To find which of 17 crystals that contain sulfur reaches a band gap of 1.0 eV (within 0.1 eV), candidates were run one by one with LDA in GPAW. Structures used here had been relaxed beforehand with r2SCAN.

For guidance, the table gives the already known mean atomic mass of every candidate.

<table>
<tr><th>candidate</th><th>structure</th><th>mean atomic mass (u)</th></tr>
<tr><td>CaAlInTe2S2</td><td>C2</td><td>71.60</td></tr>
<tr><td>Mg3CdSeS3</td><td>Amm2</td><td>45.06</td></tr>
<tr><td>MgZn2HgS4</td><td>Pm</td><td>60.49</td></tr>
<tr><td>Sn2SeS3</td><td>C2</td><td>68.76</td></tr>
<tr><td>Cd2HgTeSeS</td><td>C2</td><td>110.67</td></tr>
<tr><td>MgZn2CdSeS3</td><td>Cm</td><td>55.33</td></tr>
<tr><td>Sn8SeS7</td><td>P2/m</td><td>78.32</td></tr>
<tr><td>MgHg2Se2S</td><td>P3m1</td><td>102.58</td></tr>
<tr><td>Ge2Sb2Te4S</td><td>Cm</td><td>103.47</td></tr>
<tr><td>Ge2Bi2S5</td><td>Cm</td><td>80.39</td></tr>
<tr><td>Mg5Hg3SeS7</td><td>P3m1</td><td>64.17</td></tr>
<tr><td>Au2HgSnTe2S2</td><td>Fmm2</td><td>129.07</td></tr>
<tr><td>InAsS4</td><td>I-4</td><td>53.00</td></tr>
<tr><td>SrAgSCl</td><td>P4/nmm</td><td>65.75</td></tr>
<tr><td>Zn3CdS4</td><td>Pmm2</td><td>54.60</td></tr>
<tr><td>Ca3SeS2</td><td>P-6m2</td><td>43.89</td></tr>
<tr><td>ScP2S4Cl</td><td>P4/mmm</td><td>33.82</td></tr>
</table>

Earlier results for crystals that contain sulfur show that those with a higher mean atomic mass mostly have a smaller band gap. This guides the choice of candidates.

Run 1: Ge2Bi2S5, with 0.5 eV. Next, Mg5Hg3SeS7, picked for its lower mean atomic mass of 64.17 u because the last value was too low. It returns 0.6 eV. Too low. Moving to a lower mean atomic mass, the next candidate is InAsS4 (53.00 u), which gives 1.8 eV. A straight line through the last two results puts the target at a mean atomic mass of about 60.45 u. Of the remaining candidates, MgZn2HgS4 comes nearest (60.49 u), and it gives 1.1 eV. This is the crystal the search was looking for, so it ends here.